**Selection from crystals of space group R3m for a given band gap**

Which of 14 crystals of space group R3m has a band gap of 1.20 eV, within 0.10 eV? Band gap is calculated one candidate at a time with mBJ in VASP. Relaxation of the structures was done earlier, with PBEsol.

Mean atomic mass, already known, for each candidate:

```
candidate    mean atomic mass (u)
Ba2SrTiMoO8                    49
Cd4HgSe4S                     100
ZrHf2Ge2O10                    50
B2SbP                          44
ScZn3InO6                      41
CaAlInO4                       35
ScAgSe2                        78
ZnSnO3                         46
Sc4ZnCdO8                      35
ScGaN2                         36
Ga2Cd3O6                       52
Ge2SiN4                        33
GaAlSb2                        85
CuAsS2                         51
```

In earlier results for crystals of space group R3m, the band gap is mostly smaller when the mean atomic mass is higher. This is used to pick candidates.

1. First candidate: Sc4ZnCdO8, band gap 5.09 eV.
2. To bring the result down, GaAlSb2 was tried, having a higher mean atomic mass of 85 u. It gives 1.16 eV.

This crystal lies within tolerance of the target, and the search is complete.